Which of 12 crystals of space group Cm has a volume per atom of 17.2 Å³, within 0.6 Å³, is examined here with r2SCAN in the unnamed plane-wave code, the volume per atom being calculated for one candidate at a time.

Known values of the mean atomic mass for the candidates are collected in the following table.

```json
[
  {"candidate": "TiWO4", "mean atomic mass (u)": 49},
  {"candidate": "Si4SnC5", "mean atomic mass (u)": 29},
  {"candidate": "TaNbGa2O8", "mean atomic mass (u)": 45},
  {"candidate": "HgCdTe2", "mean atomic mass (u)": 142},
  {"candidate": "ScZnCuSe3", "mean atomic mass (u)": 68},
  {"candidate": "SiGe3Sn2N8", "mean atomic mass (u)": 43},
  {"candidate": "GaInP2", "mean atomic mass (u)": 62},
  {"candidate": "Al2GaSb2P", "mean atomic mass (u)": 66},
  {"candidate": "Co7PtSiGe7", "mean atomic mass (u)": 72},
  {"candidate": "VW2SiGe5", "mean atomic mass (u)": 90},
  {"candidate": "GaB4As5", "mean atomic mass (u)": 49},
  {"candidate": "AlGa2InAs2N2", "mean atomic mass (u)": 57}
]
```

In earlier results for crystals of space group Cm, crystals with a higher mean atomic mass were mostly found to have a larger volume per atom, and this was taken into account in choosing the next candidate.

The search is begun with SiGe3Sn2N8, giving 10.7 Å³.

The result lies below the target. Accordingly, ScZnCuSe3, whose mean atomic mass of 68 u is higher, is calculated next and gives 23.8 Å³.

Linear estimation based on the previous two results points to a mean atomic mass of about 55 u. Accordingly, AlGa2InAs2N2, with 57 u, is calculated next, giving 17.5 Å³.

This crystal is therefore the one that was sought, and the search was concluded after three runs.